## Which of the crystals of space group P3m1 has the wanted elastic constant C13

Calculations with PET-OMAD-S in UPET are used to find which of 10 crystals of space group P3m1 reaches an elastic constant C13 of 92.62 GPa, within 4.00 GPa. We go through the candidates one by one. For every candidate, the volume per atom is already known from earlier calculations. Here they are.

```
candidate    volume per atom (Å³)
Al3Ga3Sb5As                 27.86
GaB3As2N2                   11.15
AlIn3N4                     14.23
Al5GaSb2As4                 24.87
HfMo2CN2                    10.52
Mg6Te2SeS3                  26.39
Al3Cu3Ir2                   14.14
AlGa3P4                     20.21
HfSiGeC                     17.74
MgCdSeS                     25.35
```

In earlier results for crystals of space group P3m1, crystals with a larger volume per atom mostly show a lower elastic constant C13. The choice of candidate follows this trend.

First in line is Mg6Te2SeS3. The calculated elastic constant C13 is 30.55 GPa.

The value is below the target. We therefore choose HfSiGeC, which has a smaller volume per atom of 17.74 Å³, and obtain 44.22 GPa.

That is too low, so next we pick a crystal with a smaller volume per atom: Al3Cu3Ir2, at 14.14 Å³. It gives 138.04 GPa.

From the last two points, a straight line gives a volume per atom of about 15.88 Å³ for the target. We pick AlIn3N4, whose volume per atom of 14.23 Å³ is nearest, and obtain 94.86 GPa.

We are now within the tolerance, so this is the crystal the search was meant to find.